We seek the pressure at which Al3CoCu2 (Fmm2) has a density of 5.598 g/cm³, to within 0.020 g/cm³, and determine it with PBE calculations in SIESTA. Only a discrete set of settings can be examined here, namely 0, 2.5, 5 and 10 GPa.

We begin at 0 GPa and obtain 5.361 g/cm³. The value so far is too low. Since pressure raises the density, the next setting lies on the side that corrects this, and it is 2.5 GPa. It gives 5.487 g/cm³.

A straight line through the last two runs reaches the target at about 4.7 GPa. The nearest setting available is 5 GPa, which gives 5.595 g/cm³. This is close enough to the target, and no further run is needed.